Target band gap: a search among crystals that contain magnesium

Which of 16 crystals that contain magnesium has a band gap of 3.89 eV, within 0.20 eV? The band gap is calculated for one candidate at a time, with r2SCAN in the unnamed code. Table of volumes per atom, one per candidate, from earlier calculations:

| candidate | structure | volume per atom (Å³) |
|---|---|---|
| MgTe | NiAs type | 26.4 |
| Mg2SO | P-4m2 | 16.5 |
| KLaMgWO6 | F-43m | 12.3 |
| Mg2OsH6 | Fm-3m | 8.2 |
| Mg2Sn | antifluorite | 25.8 |
| BaMg3S4 | Pm-3m | 22.8 |
| MgBe2Te3 | P3m1 | 26.1 |
| NaMgBr3 | cubic perovskite | 29.3 |
| MgCdSe2 | R-3m | 21.8 |
| MgO | Ibam | 11.5 |
| MgH2 | I4_1/amd | 11.2 |
| MgW | Cmmm | 16.9 |
| MgS | zinc blende | 22.7 |
| LaMg | CsCl type | 31.5 |
| Sr2MgAl3 | P6_3/mmc | 25.1 |
| Mg3H4O5 | P-3m1 | 8.3 |

Known trend for crystals that contain magnesium: as volume per atom rises, band gap mostly falls. The choice of candidates follows this.

First: NaMgBr3. Result: 3.67 eV.

That is too low. Next comes a crystal with a smaller volume per atom: MgBe2Te3, at 26.1 Å³. It gives 2.30 eV.

MgBe2Te3 went the wrong way. So the volume per atom alone does not decide the result. The search continues. Since the value is too low, the search turns to a smaller volume per atom, choosing MgW (16.9 Å³). It gives 0.00 eV.

Unexpected: MgW ends up further from the target. The volume per atom is not the whole story. The search continues. Since the value falls short of the target, Mg2OsH6 follows, with a smaller volume per atom (8.2 Å³) and a result of 3.82 eV.

This crystal fits. The search is complete after four runs.